Sought here is the pressure at which MgTe (P4_2/mnm) attains a lattice parameter a of 7.637 Å, within 0.008 Å, as calculated with r2SCAN in the unnamed plane-wave code. Calculations can only be run at 0, 0.5, 1 and 1.5 GPa.

The search begins at 1 GPa, which gives 7.689 Å. So far the value is too high. Since pressure usually shortens the lattice parameters, the next setting lies on the side that corrects this, and 1.5 GPa gives 7.636 Å. That is close enough to 7.637 Å, so the search stops after two runs. By interpolation, the value of exactly 7.637 Å corresponds to about 1.491 GPa.